The goal is to find, among 14 crystals that contain gallium, one with a minimum direct gap of 2.01 eV to within 0.10 eV. We compute the minimum direct gap candidate by candidate, using PBEsol in VASP. From earlier calculations we already know the mean nearest-neighbour distance of each candidate:

```
candidate           mean nearest-neighbour distance (Å)
AlGa2InP4 (I-42m)                                 2.383
ScAl2GaN4 (I-4)                                   1.929
Al5GaAs6 (Cm)                                     2.458
AlGa2P3 (C2)                                      2.357
AlGa4In2As7 (Imm2)                                2.496
CaYGaO4 (I4mm)                                    2.014
GaBSO2 (Ima2)                                     1.668
GaAlN2 (P4/mmm)                                   2.070
GaPO4 (Pnma)                                      1.596
YAlGa2N4 (P-42m)                                  1.973
Al2GaInO6 (P-6m2)                                 1.975
ScGa2InO6 (P3m1)                                  2.015
Sc4Ga3N7 (Cm)                                     2.119
MgGa2Se2S2 (C2)                                   2.348
```

Because earlier results for crystals that contain gallium show a larger mean nearest-neighbour distance mostly paired with a smaller minimum direct gap, the mean nearest-neighbour distance guides which candidate to try.

Starting with Sc4Ga3N7, we get a minimum direct gap of 1.48 eV.

This undershoots. The search turns to Al2GaInO6, whose mean nearest-neighbour distance is smaller at 1.975 Å. The result is 2.03 eV.

So the search is over, since this crystal is the one being looked for.